Calculations with PBEsol, carried out in the unnamed code, were used to determine the biaxial strain in the (010) plane at which the mean nearest-neighbour distance of Ba3B2As4 (P2_12_12_1) equals 2.3029 Å within 0.0006 Å. Calculations are available only at the following settings: -2, -1, 0, +1 and +2 %.

The run at 0 %, the first of the series, gives 2.2990 Å.

As stretching a crystal usually moves its atoms apart, and the value obtained so far was too low, the search continued with +1 %. The result was 2.3026 Å. The search therefore ends, having required two runs in total.